At what number of layers does the ionisation energy of MoS2 (P6_3/mmc) reach 6.179 eV, within 0.030 eV? Calculations with LDA in PySCF answer this. Before these calculations, each structure was relaxed with PBE+D3(BJ). Calculations can be done for 1, 2, 3 and 4 layers and for no other setting.

The first setting tried is 2 layers. It yields 5.649 eV.

This is too low. With a single run the direction is unknown, so we test 4 layers and get 5.485 eV.

The direction was wrong. We turn to 1 layer, on the other side, which gives 6.174 eV.

The target is 6.179 eV, and this result lies within the tolerance. We stop here.